The aim was to find the shear strain between [0001] and [1-100] at which the Fermi velocity of TaMoCN (P3m1) reached 3.71 ×10⁵ m/s, within 0.01 ×10⁵ m/s. This was determined by calculations with PBEsol in the unnamed plane-wave code. Only the settings 0, +1.2, +2.4 and +3.6 % were accessible to the calculations.

The first run, at +2.4 %, gave 3.65 ×10⁵ m/s.

The value was below the target. To establish the direction of change, a second run was made at 0 %, and it gave 3.71 ×10⁵ m/s.

This value satisfied the tolerance set for the target, and the search finished after two runs in total.